For TiSnPb2O6 (P4mm), the density depends on the biaxial strain in the (110) plane. The aim is a density of 8.23 g/cm³, within 0.02 g/cm³. We calculate it with PBEsol in VASP. The choice of setting is limited. A run can be made at 0, +1.2, +2.4 and +3.6 % only.

The search starts at 0 %, which gives 8.63 g/cm³. The current value is too high. We recall that stretching a crystal usually lowers its density. This points to +2.4 % as the next setting, and the calculation gives 8.37 g/cm³.

Drawing a straight line through the last two points, we expect the target near +3.7 %. The run at +3.6 %, the nearest setting, gives 8.23 g/cm³. This lies within the tolerance of the target, so the search ends.